At what biaxial strain in the (100) plane does the mean nearest-neighbour distance of SiGeN2O (P2_1) come to 1.7032 Å, to within 0.0006 Å? I looked for it with MACE-MPA-0, run in MACE 0.3.16. The settings available to me are -2, -1, 0, +1 and +2 %, and nothing in between.

The first run, at 0 %, gives 1.7061 Å.

Right now the value is too high. Since stretching a crystal usually moves its atoms apart, I moved to -1 %. The value there is 1.7032 Å.

This is close enough to 1.7032 Å. The search ends after two runs.